**Target transverse strain of Si2Ge (Cm): scan over strain along [010] under uniaxial stress**

The aim was to find the strain along [010] under uniaxial stress at which the transverse strain of Si2Ge (Cm) reached 0.228 %, within 0.050 %. This was answered with PET-OMAD-S calculations in UPET. Only the settings -2, -1, +1 and +2 % were available for the runs.

The first run, at -2 %, gave 0.479 %. The result up to this point was too high, and a crystal that is stretched in one direction usually shrinks across it. The search therefore went on with +1 %, which gave -0.248 %. A linear estimate from the last two runs put the target at about -1.0 %. The run was made at -1 %, the nearest available, and gave 0.242 %. With 0.242 % at -1 %, the target was reached. In all, three runs were made.